### Matching a target Debye temperature within crystals that contain yttrium

Which of 13 crystals that contain yttrium has a Debye temperature of 211.8 K, within 20.0 K? The Debye temperature is calculated for one candidate at a time with PET-OMAD-S in UPET 0.3.1.

The candidates and their mean nearest-neighbour distance, as found in earlier calculations, are as follows.

```
candidate	structure	mean nearest-neighbour distance (Å)
YSc3InN5	R3m	2.27
YMg2SbC	P4/mmm	2.44
YSc2N3	P2_1/m	2.25
Y3CuAu2	P-3m1	2.99
Y2Sc2InN5	C2/m	2.27
Y2CuIr	P4/mmm	2.94
YSc2InN4	I4/mmm	2.29
YSc3GaInN6	Cm	2.20
LiYTe2	R-3m	3.00
YAlGaN3	C2/m	2.07
LuYPt2Sb2	P-4m2	2.81
YInN2	P2_1/m	2.32
YIn2N3	Immm	2.33
```

The choice is guided by a trend seen in earlier results for crystals that contain yttrium: those with a larger mean nearest-neighbour distance mostly show a lower Debye temperature.

The first candidate is Y2Sc2InN5, with a Debye temperature of 614.8 K. To bring the value down, a crystal with a larger mean nearest-neighbour distance is chosen: LiYTe2, at 3.00 Å. It gives 222.7 K. This is the crystal the search was looking for, found after two runs.